**Finding the share of Mg replaced by Be at which Mg2C (antifluorite) reaches a target mean nearest-neighbour distance**

For Mg2C (antifluorite), we look for the share of Mg replaced by Be that gives a mean nearest-neighbour distance of 2.186 Å within 0.030 Å. Each run is a calculation with PET-MAD-S 1.6 in UPET 0.3.1. Runs are available at 0, 25, 50, 87.5 and 100 % and at no other settings.

We begin at 50 % and obtain 2.131 Å.

This lies below the target. A second run at 25 % is needed to establish the direction, and it gives 2.258 Å.

Since 25 % and 50 % are neighbouring settings whose results bracket the target of 2.186 Å, and neither result is within the tolerance, no available setting satisfies the condition. The nearest result is 2.131 Å, obtained with 50 %. By linear interpolation the target corresponds to about 39 %.